The question here is at which share of B replaced by Al the gap between filled and empty levels of BaGeB2O6 (R-3) reaches 4.0 eV, to within 0.1 eV. We answer it with r2SCAN+D3(BJ) calculations in the unnamed plane-wave code. Runs were not possible at arbitrary settings. We could use 0, 7.14, 12.5 and 25 % and no others.

We begin at 12.5 % and obtain 4.7 eV. The value is above the target. With only one point we cannot yet say in which direction to move, so we try 0 % next and get 5.0 eV. Since the result moved further from the target, we switch to the other side and run at 25 %, which yields 4.0 eV. The value is within the tolerance, which completes the search after three runs.